For BaSrTi2O6 (Fm-3m), the aim was to find the strain along [111] under uniaxial stress at which the band gap reaches 1.710 eV, to within 0.010 eV. The calculations were made with PBEsol in VASP 6.6.1. As it stands, we can compute results at -4.5, -3, -1.5 and 0 % and at no other settings.

At 0 %, the first calculation gave 1.767 eV. With the extreme setting of the first run giving too high a result, every remaining candidate lay on a single side of it. Of these, −1.5 % was tried next, and the calculation returned 1.714 eV. As this is within the tolerance, no further runs were needed. The search took two runs in total.